## Which of the crystals of the NiAs type comes closest to a target shear modulus

Which of these 11 crystals of the NiAs type has a shear modulus of 13.49 GPa, give or take 3.00 GPa? One candidate at a time, PET-OMat-S calculations in UPET 0.3.1 answer that.

Here is the volume per atom for each candidate, taken from earlier calculations:

| candidate | volume per atom (Å³) |
|---|---|
| NiGe | 14.147 |
| WN | 10.202 |
| MoAs | 16.281 |
| RhPb | 21.268 |
| ZrSe | 19.972 |
| CoRh | 12.737 |
| ScS | 18.194 |
| PtSb | 21.357 |
| InP | 21.646 |
| ZrS | 17.699 |
| NbP | 16.107 |

The choice is guided by a trend seen in earlier results for crystals of the NiAs type: a larger volume per atom mostly goes with a lower shear modulus. First up is ScS, which gives 48.06 GPa. With the last result too high, PtSb follows (volume per atom 21.357 Å³, which is larger), and it gives 23.76 GPa. Since the result is above the target, I picked InP, with a larger volume per atom of 21.646 Å³, and got 15.25 GPa. This crystal matches 13.49 GPa within tolerance, which ends the search.